In this example we search for a value of the biaxial strain in the (100) plane. At that value, the minimum direct gap of AlGaIn2O6 (Cm) should be 2.265 eV, give or take 0.006 eV. We use PBEsol in Quantum ESPRESSO 7.5 for every run. Only the following settings can be chosen for a run: -4.5, -3, -1.5 and 0 %.

Our starting point is 0 %. There the calculation gives 2.139 eV. A result that is too low at the outermost setting leaves only one direction open. The subsequent run therefore used -3 %, for which the value was 2.267 eV. We have hit the target within the tolerance. The search is over.